Screening crystals of space group C2/m by formation energy

The task: find one of 10 crystals of space group C2/m whose formation energy is -0.5422 eV/atom, within 0.0800 eV/atom. We calculate candidates one by one with PBEsol in CP2K 2026.2.

Earlier calculations give the mean nearest-neighbour distance of each candidate. The table lists them.

```
candidate   mean nearest-neighbour distance (Å)
Sn2Pb3S5                                   2.92
Sc2InN3                                    2.23
MgV2O6                                     1.75
Sc2AlN3                                    2.13
KHgS                                       2.83
ScBP2                                      2.06
Sc2GaN3                                    2.18
HfTa3O8                                    2.02
Sn2Pb3Se5                                  3.03
Co2NiRuSi8                                 2.31
```

Earlier data on crystals of space group C2/m show a trend. Those with a larger mean nearest-neighbour distance mostly also have a higher formation energy. We let this trend guide the search.

1. The first candidate is KHgS. Its formation energy comes out as -0.6844 eV/atom.
2. The result lies below the target. The next candidate needs a larger mean nearest-neighbour distance. We take Sn2Pb3S5 (2.92 Å) and get -0.5348 eV/atom.

This crystal meets the target. No further calculation is needed.